**Finding a crystal with a given formation energy among crystals of space group Pmn2_1**

Which of 16 crystals of space group Pmn2_1 has a formation energy of -0.72 eV/atom, within 0.08 eV/atom? We calculated the formation energy with LDA in Quantum ESPRESSO, one candidate at a time. For each candidate, the volume per atom is known from earlier calculations, as shown in the following table.

| candidate | volume per atom (Å³) |
|---|---|
| NbVO4 | 10.47 |
| PdPtSi2 | 14.44 |
| InHO2 | 9.51 |
| SiGeO4 | 8.42 |
| YVAs4 | 17.84 |
| SiPbO4 | 10.48 |
| GePbO4 | 11.36 |
| ZrTiN | 13.58 |
| BaZrGe2 | 22.89 |
| IrSbS | 18.66 |
| Ni4SiGe3 | 12.44 |
| NiPdSi2 | 12.96 |
| PtIrGe2 | 15.37 |
| Pt2SiGe | 15.20 |
| Pb2SeS | 26.20 |
| ZrHfAs4 | 18.12 |

For crystals of space group Pmn2_1, earlier results show that the formation energy is mostly higher where the volume per atom is larger. The search made use of this.

The first calculation, for ZrTiN, gives -1.54 eV/atom.

The value is too low. The next candidate, IrSbS, has a larger volume per atom of 18.66 Å³ and gives -0.55 eV/atom.

A straight line through the last two results points to a volume per atom near 17.79 Å³. The nearest candidate left is YVAs4 (17.84 Å³), and it gives -0.60 eV/atom.

To lower the result, we chose PtIrGe2, whose volume per atom is smaller (15.37 Å³). This gives -0.47 eV/atom.

PtIrGe2 does not follow the rule of thumb, since its result lies further from the target. The volume per atom is not the only factor. To lower the result, we chose PdPtSi2, whose volume per atom is smaller (14.44 Å³). This gives -0.69 eV/atom.

This crystal meets the target of -0.72 eV/atom, and the search ends.